The goal is the biaxial strain in the (10-10) plane at which GaIn3N4 (P3m1) has a volume per atom of 15.119 Å³, to within 0.040 Å³. Each run uses PBE in VASP 6.6.1. Only 0, +1.2, +2.4 and +3.6 % are open to calculation.

The first run, at 0 %, gives 15.018 Å³. Current value: too low. Because stretching a crystal usually gives it more volume, we move to +2.4 %. Result: 15.454 Å³. Since the target falls between the values at 0 % and +2.4 %, +1.2 % comes next. This gives 15.232 Å³. No setting meets the target of 15.119 Å³. The neighbouring settings 0 % and +1.2 % bracket it, but neither result is within the tolerance. The closer one is 0 %, with 15.018 Å³. A straight line between the two results reaches 15.119 Å³ at about +0.6 %.